At which biaxial strain in the (001) plane does the in-plane stress of GeF2 (Pnma) reach -0.7 GPa, to within 0.1 GPa? Calculations with PBE+D3(BJ) in GPAW 26.7.0 are used to find out. Only the settings -1.5, -0.75, +0.75 and +1.5 % are available for calculation.

A first calculation at -0.75 % yields -0.3 GPa. The current value is too high. It is known that more stretching needs more tensile stress, so the appropriate next step is -1.5 %, for which the value is -0.7 GPa. This is within the tolerance of the target, and the search is complete.